Problem: which of 9 crystals of space group R-3m that contain oxygen has a density of 5.958 g/cm³, within 0.100 g/cm³? The density is calculated for one candidate at a time with PBE in GPAW 26.7.0.

The table gives the known mean atomic mass of the candidates.

| candidate | mean atomic mass (u) |
|---|---|
| CaNiO2 | 33 |
| CsBiO2 | 93 |
| NiO | 37 |
| CdNiO2 | 51 |
| BaPtO2 | 91 |
| CaNi4O8 | 31 |
| Ba2HgB2O6 | 54 |
| SiGeO4 | 27 |
| K2Sn2O3 | 52 |

Here we rely on earlier results for crystals of space group R-3m that contain oxygen, in which a higher mean atomic mass mostly goes together with a higher density.

To start, we take CdNiO2, which gives 7.468 g/cm³.

Too high, then. Next is CaNi4O8, whose mean atomic mass of 31 u is lower, and it yields 4.209 g/cm³.

By a straight line through the two latest results, the target lies near a mean atomic mass of 42 u. Trying NiO (37 u) gives 6.735 g/cm³.

A straight line through the last two results puts the target at a mean atomic mass of about 35 u. Of the remaining candidates, CaNiO2 (33 u) comes nearest and gives 4.790 g/cm³.

In this exercise the search finds no crystal. The results so far, read with the guiding rule, narrow the mean atomic mass of the wanted crystal to the range from 33 u to 37 u. No untried candidate has a value in that range. The best result, 6.735 g/cm³, belongs to NiO.